This search addresses the number of layers at which ZnCl2 (R-3m) attains a band gap of 6.911 eV (tolerance 0.020 eV), using GPAW 26.7.0 at the GLLB-SC level. The geometries used here were obtained from an earlier relaxation with rev-vdW-DF2. Runs could be performed at 1, 2, 3 and 4 layers only.

A value of 7.187 eV results from the initial calculation at 1 layer.

The value from the first run at an extreme setting was found to be too high, which left settings on one side only. 3 layers was taken next and gave 6.899 eV. With this value, the target of 6.911 eV is reached within the tolerance after two runs, and the search was stopped.